Among 11 crystals of three elements, one with a Young's modulus of 46 GPa, within 7 GPa, is sought. The Young's modulus is calculated for one candidate after another with GFN1-xTB in tblite.

Values of the volume per atom, obtained in earlier calculations, are given for each candidate in the following table.

| candidate | structure | volume per atom (Å³) |
|---|---|---|
| B5SbP4 | Imm2 | 12.7 |
| Ga5InAs6 | R3 | 24.2 |
| AlB5P6 | Cm | 13.5 |
| Al5As3P2 | Cm | 21.5 |
| In4AsN3 | P-43m | 19.4 |
| Ga3InAs4 | P-4m2 | 24.3 |
| In4SbP3 | I-42m | 28.1 |
| GaAl3As4 | P-43m | 22.2 |
| Al3As2P | P3m1 | 21.5 |
| Si2GeSn | P31m | 24.8 |
| Al5As4P | Imm2 | 21.6 |

It is known from earlier results for crystals of three elements that the Young's modulus is mostly lower when the volume per atom is larger. The search is directed accordingly.

For B5SbP4, taken first, the Young's modulus is found to be 289 GPa. The result exceeds the target, and a candidate with a larger volume per atom is therefore chosen, namely In4SbP3 (28.1 Å³). It yields 50 GPa. This crystal is therefore the one sought, and the search is ended.